**Searching crystals of space group C2 for a chosen minimum direct gap**

We search 8 crystals of space group C2 for one with a minimum direct gap of 0.56 eV, within 0.10 eV. One candidate at a time is calculated with LDA in VASP. All structures had first been relaxed with r2SCAN. The properties were then calculated with another method.

For every candidate, the mean atomic mass is already known. It is listed in the table below.

\begin{tabular}{lr}
\hline
candidate & mean atomic mass (u) \\
\hline
KInP2S7 & 40.0 \\
GeC3O8 & 19.7 \\
Cs2BiSbO4 & 82.6 \\
K2BiSbO4 & 59.1 \\
GaIn3Te2Se2 & 103.4 \\
Li4TiCO6 & 15.3 \\
Si3Ge2SnN8 & 32.9 \\
Cu2B2SeS3 & 40.5 \\
\hline
\end{tabular}

The choice is guided by earlier results for crystals of space group C2. In these, the crystals with a higher mean atomic mass mostly have a smaller minimum direct gap.

1. The first calculation is for Si3Ge2SnN8 and gives 2.54 eV.
2. To lower the result, we choose a higher mean atomic mass. The candidate Cs2BiSbO4 (82.6 u) gives 2.22 eV.
3. This is too high, so the next candidate should have a higher mean atomic mass. We take GaIn3Te2Se2, whose mean atomic mass is 103.4 u. It gives 0.23 eV.

No crystal was found. To see why the search stops, compare two facts. First, the results so far and the search rule require a mean atomic mass between 82.6 u and 103.4 u. Second, none of the candidates not yet tried lies in that range. The result nearest to the range was 0.23 eV, for GaIn3Te2Se2.